Here the target is an elastic constant C13 of 145.16 GPa, within 4.00 GPa. There are 12 crystals of space group I-4m2 to choose from. We work through them one at a time with r2SCAN in VASP 6.6.1.

Each candidate's formation energy is already known from earlier work. Here they are.

| candidate | formation energy (eV/atom) |
|---|---|
| Cd3Se2S | -0.762 |
| ScAl2N3 | -1.645 |
| Ga3AsP2 | -0.493 |
| In3AsP2 | -0.372 |
| ZrSiGeSnO8 | -2.581 |
| Mg3Se2S | -1.525 |
| Al3AsP2 | -0.703 |
| Mg3Hg2S5 | -1.064 |
| AlIn2As3 | -0.457 |
| AlGa2As3 | -0.514 |
| In2CuBiSe2 | -0.325 |
| Al3As2P | -0.664 |

Earlier work on crystals of space group I-4m2 helps here. In those crystals, the elastic constant C13 mostly falls as the formation energy rises. So we pick candidates accordingly.

Mg3Hg2S5 comes first. Its elastic constant C13 is 53.19 GPa. A lower formation energy should bring the value up. So we try ZrSiGeSnO8, at -2.581 eV/atom. The result is 146.99 GPa. This crystal meets the target of 145.16 GPa. The search is complete.